The aim is the biaxial strain in the (0001) plane giving MgCuO2 (P-6m2) a volume per atom of 11.325 Å³, within 0.020 Å³, found by PET-OMat-S calculations in UPET 0.3.1. Results are available solely for -1, 0, +1 and +2 %.

Run one, at 0 %, gives 11.177 Å³. The result is too low, and because stretching a crystal usually gives it more volume, the correction points toward +1 %. The run there gives 11.327 Å³.

The target of 11.325 Å³ is thus met within the tolerance. The exact target of 11.325 Å³ corresponds, by interpolation, to about +0.99 %.